TaNbW2C4 (P2/m): the biaxial strain in the (100) plane is sought at which the strain normal to the plane equals -0.4 % within 0.1 %. Runs use PBE in VASP. The available settings are limited to -1, -0.5, +0.5 and +1 %.

At +1 % the result is -0.9 %. The result so far is too low, and a crystal that is stretched in a plane usually gets thinner across it. This points to +0.5 %, which gives -0.4 %. This meets the target of -0.4 % within tolerance, so no further runs are needed.